### Searching crystals that contain chlorine for a wanted maximum zone-centre phonon frequency without LO shift

Out of 15 crystals that contain chlorine, we want the one with a maximum zone-centre phonon frequency without LO shift of 196.49 cm⁻¹, within 10.00 cm⁻¹. Calculations use PBEsol in VASP 6.6.1 and treat one candidate at a time. The mean nearest-neighbour distance of every candidate is already known from previous calculations. The values are collected here:

```
candidate     structure  mean nearest-neighbour distance (Å)
Sr2TlAsCl2        P-6m2                                 3.09
CsCl        zinc blende                                 3.32
K2CdPbCl6        P4/mmm                                 2.82
BaCl2              Pnma                                 3.08
InAgCl2            R-3m                                 2.82
LuCl3            P6_3/m                                 2.64
Cs2NaAlCl6        Fm-3m                                 2.63
CsKHCl             P4mm                                 2.88
NaAgCl2             R3m                                 2.57
Ca2PCl             R-3m                                 2.85
Cs2TiCl6          Fm-3m                                 2.62
KClO3               R3m                                 1.77
K2AgSbCl6         Fm-3m                                 2.83
CuAgCl2           P-4m2                                 2.36
K2ClF            P4/mmm                                 2.95
```

In earlier work on crystals that contain chlorine, crystals with a larger mean nearest-neighbour distance mostly had a lower maximum zone-centre phonon frequency without LO shift. We rely on this trend, within crystals that contain chlorine, to pick the next candidate.

Starting with Cs2NaAlCl6, we find a maximum zone-centre phonon frequency without LO shift of 336.87 cm⁻¹. The value exceeds the target, so CsKHCl, with a larger mean nearest-neighbour distance of 2.88 Å, comes next and gives 534.53 cm⁻¹. For CsKHCl the rule of thumb fails, since its result lies further from the target. Other factors besides the mean nearest-neighbour distance matter, and the search continues. Being too high, this led us to a candidate with a larger mean nearest-neighbour distance, namely CsCl (3.32 Å), for which the calculation gives 112.51 cm⁻¹. A linear estimate from the last two points suggests a mean nearest-neighbour distance near 3.23 Å. The closest remaining candidate is Sr2TlAsCl2, at 3.09 Å, which gives 193.94 cm⁻¹. This crystal matches the target of 196.49 cm⁻¹, and the search ends after four runs.